This section asks which biaxial strain in the (0001) plane gives Pt3Te4 (R-3m) a density of 11.247 g/cm³, within 0.010 g/cm³, and answers it with LDA calculations in SIESTA. Calculations can be done at -0.8, 0, +0.8 and +1.6 % and at no other setting.

The first value, obtained at +1.6 %, is 11.214 g/cm³.

It is known that stretching a crystal usually lowers its density. With the current value too low, the search continues at +0.8 %, which yields 11.273 g/cm³.

No available setting meets the target. The target of 11.247 g/cm³ falls between the results of the neighbours +0.8 % and +1.6 %, neither of which is close enough, and the nearer one is +0.8 % at 11.273 g/cm³. Linear interpolation places the target at about +1.15 %.